## Maximum zone-centre phonon frequency without LO shift across crystals of space group P6_3mc: searching for a target value

Out of 16 crystals of space group P6_3mc, the goal is one with a maximum zone-centre phonon frequency without LO shift of 183.13 cm⁻¹, within 30.00 cm⁻¹. Candidates are calculated one after another with MACE-MPA-0 in MACE.

Earlier calculations give the following volumes per atom for the candidates:

\begin{tabular}{lr}
\hline
candidate & volume per atom (Å³) \\
\hline
CaMnS3 & 20.146 \\
CrAlMoC & 12.157 \\
Zn2HgS3 & 22.312 \\
Ti2AlN3 & 11.466 \\
SiSn & 27.335 \\
BaIn2SbP & 32.958 \\
GaPb3PO7 & 17.427 \\
TaSiC2 & 12.466 \\
BaGeO3 & 14.946 \\
LiZnGe & 16.719 \\
MgZnSe2 & 25.499 \\
CrAlWC & 12.407 \\
MoSiC2 & 11.637 \\
Ti2Cr2AlN3 & 10.418 \\
CuSeCN & 19.816 \\
SrSnSe3 & 29.659 \\
\hline
\end{tabular}

A rule of thumb from earlier work on crystals of space group P6_3mc: where the volume per atom is larger, the maximum zone-centre phonon frequency without LO shift is mostly lower. This guides the choice here.

The calculation for CrAlWC, the first candidate, gives 528.62 cm⁻¹. To bring the value down, the next candidate needs a larger volume per atom. That is GaPb3PO7, with 17.427 Å³, which gives 1023.29 cm⁻¹. So GaPb3PO7 didn't follow the trend. Its result is further off, and the volume per atom is evidently not all that counts. To bring the value down, the next candidate needs a larger volume per atom. That is SrSnSe3, with 29.659 Å³, which gives 201.35 cm⁻¹. So this crystal is the one, found after three runs.